### Share of Zn replaced by Cd needed for a chosen volume per atom in ZnSe (P6_222)

The volume per atom of ZnSe (P6_222) should come to 22.43 Å³, within 0.30 Å³. I search over the share of Zn replaced by Cd, with PBEsol in the unnamed code. Only 0, 33.3, 66.7, 83.3 and 100 % can be computed, so I stay with those.

First run, at 0 %: 20.14 Å³. I started at one end of the available settings and the value was too low. Every remaining setting lies on one side. With 66.7 % the value is 23.19 Å³. The target sits between the results at 0 % and 66.7 %. So I run 33.3 %. Result: 21.62 Å³. I found no setting within the tolerance. Between the neighbours 33.3 % and 66.7 % the result passes 22.43 Å³, at about 51 % if I draw a straight line. The nearer of the two is 66.7 %, with 23.19 Å³.

I collect all runs in the table below, earliest first.

\begin{tabular}{lr}
\hline
share replaced (\%) & volume per atom (Å³) \\
\hline
0 & 20.14 \\
66.7 & 23.19 \\
33.3 & 21.62 \\
\hline
\end{tabular}